For Ni4GeSn (P-6m2), I searched for the pressure that gives a mean nearest-neighbour distance of 2.4095 Å within 0.0020 Å, using calculations with r2SCAN in VASP. Only 0, 2.5, 5 and 7.5 GPa could be used as settings in my runs.

My first run, at 0 GPa, gave 2.4196 Å. The value so far was too high. Since pressure usually brings the atoms closer together, I moved to 2.5 GPa, which gave 2.4088 Å. That is close enough to the target of 2.4095 Å, and the search ended after two runs.